We are looking for a crystal with a basal-plane lattice thermal conductivity at 300 K of 17.4 W/(m K), give or take 1.0 W/(m K), among 11 crystals that contain arsenic. Each candidate is calculated in turn with PET-OMAD-S, using UPET. Values of transverse speed of sound already calculated for the candidates:

```
candidate	transverse speed of sound (km/s)
BaMg2As2 (P-3m1)	2.8
AlIn2As3 (P3m1)	2.3
AlGa2In2As5 (R3m)	2.4
AlGaBiAs (P3m1)	2.0
CaCd2As2 (P-3m1)	2.2
Al2InSbAs2 (I-4m2)	2.5
Al3As2P (I-4m2)	3.4
AlIn4As5 (R3m)	2.2
Ga3AsP2 (P3m1)	3.0
AlIn2As3 (I-4m2)	2.3
In5Sb4As (R3m)	1.9
```

The choice is steered by earlier results for crystals that contain arsenic, in which transverse speed of sound and basal-plane lattice thermal conductivity at 300 K mostly rise together, a higher transverse speed of sound going with a higher basal-plane lattice thermal conductivity at 300 K.

1. The calculation for Ga3AsP2, the first candidate, gives 34.8 W/(m K).
2. That is too high, so a crystal with a lower transverse speed of sound is next: AlGa2In2As5, whose transverse speed of sound is 2.4 km/s. It gives 14.9 W/(m K).
3. On a straight line through the last two results, the target would lie at a transverse speed of sound of roughly 2.5 km/s. Among the remaining candidates Al2InSbAs2 comes closest, with 2.5 km/s. It gives 20.6 W/(m K).

Search ended with nothing in range. To reach 17.4 W/(m K), the crystal would need a transverse speed of sound somewhere between 2.4 km/s and 2.5 km/s, judging by the results so far and the rule we have followed. No untried candidate falls there. Best result: 14.9 W/(m K), for AlGa2In2As5.